CdTe (zinc blende): the biaxial strain in the (001) plane required for a given phonon-limited hole mobility at 300 K

The biaxial strain in the (001) plane at which the phonon-limited hole mobility at 300 K of CdTe (zinc blende) reaches 145 cm²/(V s), within 3 cm²/(V s), was determined by calculations with PBEsol in Quantum ESPRESSO. Mobilities combine HSE06 bands (VASP) with GGA electron–phonon couplings (Quantum ESPRESSO). Runs can only be carried out at the following settings: 0, +1.2, +2.4 and +3.6 %.

The first run, at 0 %, gave 102 cm²/(V s). Since the first run already used an extreme setting and its value came out too low, the search could only continue in one direction. The next run was made at +1.2 %, which gave 115 cm²/(V s). The last two runs, joined by a straight line, reach the target at about +4.0 %. The run at +3.6 %, the nearest available setting, gave 167 cm²/(V s). A linear estimate from the last two runs puts the target at about +2.6 %, so the nearest setting available, +2.4 %, was used next. It gave 146 cm²/(V s). With this result the target of 145 cm²/(V s) is reached within the tolerance, and the search was ended after four runs.